We search for the biaxial strain in the (001) plane at which the minimum direct gap of SnPbO2 (P4mm) reaches 1.933 eV within 0.008 eV, computing each run with r2SCAN+rVV10 in VASP. The setup permits runs at 0, +1.2, +2.4 and +3.6 %. No intermediate or further settings enter the calculation.

At +3.6 %, the first calculation yields 1.915 eV.

The first run uses the outermost setting and returns a value that is too low, so every remaining candidate lies on one side of it. The next run uses +2.4 % and gives 1.956 eV.

Neither +2.4 % nor +3.6 % gives a result within the tolerance, although the target of 1.933 eV lies between them and no setting exists in between. The closer of the two is +3.6 % with 1.915 eV. Drawing a straight line between both results, we estimate +3.1 %.